Searching among crystals of three elements for a target density

The task is to find, among 13 crystals of three elements, one whose density is 7.814 g/cm³ to within 0.200 g/cm³. Each candidate is calculated in turn with PBE in CP2K.

For every candidate we already know the mean atomic mass, as the following table shows.

| candidate | mean atomic mass (u) |
|---|---|
| TaNbAl6 (P4/mmm) | 54.47 |
| HfMoO5 (Pm) | 50.63 |
| TaGaP (P-62m) | 93.88 |
| Ni3Au3Sn2 (Pm) | 125.55 |
| MgHf2O5 (Cmcm) | 57.66 |
| Hf2N2O (Cmc2_1) | 80.20 |
| HfTeF2 (P4/mmm) | 86.02 |
| LiTaF6 (R-3) | 37.73 |
| Al4GaSb5 (R3m) | 78.65 |
| Lu2Zr2O7 (Fd-3m) | 58.58 |
| Hf2GeN4 (P2_1/m) | 69.38 |
| NiPd5Te6 (P-3m1) | 113.03 |
| Ti2CN (C2/m) | 30.44 |

Earlier results for crystals of three elements show that those with a higher mean atomic mass mostly have a higher density. We use this to guide the choice.

The first candidate is Ti2CN, and its density comes out as 5.131 g/cm³. Too low. We therefore choose Lu2Zr2O7, with a higher mean atomic mass of 58.58 u, and obtain 7.467 g/cm³. That is too low, so we turn to a crystal with a higher mean atomic mass: Hf2GeN4, with 69.38 u. It gives 7.766 g/cm³. So this crystal fits the target within the tolerance, and we stop here.